Matching a required effective hole mass within a set of crystals that contain zinc

Which of 8 crystals that contain zinc reaches an effective hole mass of 0.271 mₑ, within 0.030 mₑ, is settled by calculation. With PBEsol in VASP 6.6.1, the candidates are treated one at a time. The table below lists the minimum direct gap of each candidate, as known from earlier calculations.

| candidate | minimum direct gap (eV) |
|---|---|
| ZnCd4Se2S3 (Imm2) | 0.68 |
| Zn4PbS5 (R3m) | 1.25 |
| ZnCdHgS3 (Imm2) | 0.60 |
| MgSc4ZnO8 (F-43m) | 3.54 |
| CaZnTe2 (R-3m) | 1.06 |
| Mg2Zn2Te3S (Cm) | 1.06 |
| Zn5SeS4 (Cm) | 1.81 |
| LiZnAlF6 (P312) | 6.13 |

For crystals that contain zinc, previous results indicate that the minimum direct gap and the effective hole mass tend to rise together, those with a larger minimum direct gap mostly having a larger effective hole mass. We use this to pick candidates. The first candidate is CaZnTe2, whose effective hole mass comes out as 0.334 mₑ. To bring the value down, we move to a smaller minimum direct gap and take ZnCd4Se2S3, at 0.68 eV. The calculation gives 0.249 mₑ. With this, the crystal that matches the target of 0.271 mₑ has been found.